Using PBE in GPAW 26.7.0, I compute the mean nearest-neighbour distance of one candidate after another among 14 crystals that contain silver until one is at 2.569 Å to within 0.020 Å.

I list the known mean atomic mass of every candidate here:

```
candidate             mean atomic mass (u)
LuInAg2 (Heusler)                    126.4
SrAg2 (cubic Laves)                  101.1
Zr2Ag (I4/mmm)                        96.8
AgMo5 (P2/m)                          97.9
Li2In3Ag3 (Cm)                        85.2
Ag3Ru (Cu3Au type)                   106.2
CaAg (Cmcm)                           74.0
NaAgO (half-Heusler)                  49.0
Al2Cu5Ag (R-3m)                       59.9
MgAgP (Pnma)                          54.4
AgMo3 (P4/mmm)                        98.9
NiCu2Ag (P4mm)                        73.4
NaAgTe (P4/nmm)                       86.2
Ag2P (P6/mmm)                         82.2
```

I go by a trend among crystals that contain silver: a higher mean atomic mass usually comes with a larger mean nearest-neighbour distance. For AgMo5, the first candidate, the result is 2.696 Å. Too high. I moved to NaAgTe, whose mean atomic mass is lower (86.2 u), and got 3.027 Å. I expected NaAgTe to come closer, but it moved away. The mean atomic mass does not tell the whole story. To bring the value down I chose NaAgO, whose mean atomic mass of 49.0 u is lower. Its result is 2.468 Å. The last two results point, along a straight line, to a mean atomic mass near 55.7 u. I ran MgAgP, whose mean atomic mass is 54.4 u, and got 2.575 Å. This is within tolerance, so the search ends here after four runs.